Target: a density of 6.030 g/cm³ for Y6ScInN8 (C2/m), tolerance 0.008 g/cm³. Variable: strain along [001] under uniaxial stress. Calculations: PET-MAD-S 1.6 in UPET 0.3.1. The set of permitted settings is -2.4, -1.2, 0, +1.2 and +2.4 %. Runs outside this set are not possible.

The first run, at 0 %, gives 5.956 g/cm³. Value so far: too low. Known behaviour: stretching a crystal usually lowers its density. Next setting: -2.4 %, result 6.035 g/cm³. This is within tolerance of the target, and the search ends. For reference, interpolating between runs gives about -2.25 % for exactly 6.030 g/cm³.